We ask which of 14 crystals that contain bismuth has a Debye temperature of 247.1 K, within 10.0 K. We compute the Debye temperature for one candidate at a time with MACE-MPA-0 in MACE.

The table below lists the known mean atomic mass of each candidate.

```
candidate       structure  mean atomic mass (u)
GaIn2BiO6              R3                    60
Hf12CoAgBi4         P-62m                   175
LaRuBi2O6              R3                    75
Al2GaBiO6              R3                    43
NaYBiI             P4/mmm                   112
YNiBi        half-Heusler                   119
HfCoBi       half-Heusler                   149
Y2TaBiO7             Imma                    62
BiAsO4               Cmmm                    58
Bi4TeSeO4            Cmmm                   111
Ni2SnBi             P-6m2                   111
PdPtBiSb             P3m1                   158
Hf4BiAsP2           P-6m2                   132
Au4PbBi             F-43m                   201
```

The choice of candidates follows a trend in earlier results for crystals that contain bismuth. There, a higher mean atomic mass mostly comes with a lower Debye temperature.

The search begins with PdPtBiSb. Its Debye temperature is 179.4 K. This falls short of the target. The next candidate has a lower mean atomic mass. We choose Hf4BiAsP2, with 132 u, which yields 313.1 K. A straight line through the last two results puts the target at a mean atomic mass of about 145 u. Among the remaining candidates, HfCoBi comes nearest, at 149 u. It gives 282.4 K. The search ends without a match. The results so far and the search rule place the wanted crystal at a mean atomic mass between 149 u and 158 u. No untried candidate has a mean atomic mass in that range. The closest result was that of HfCoBi, at 282.4 K.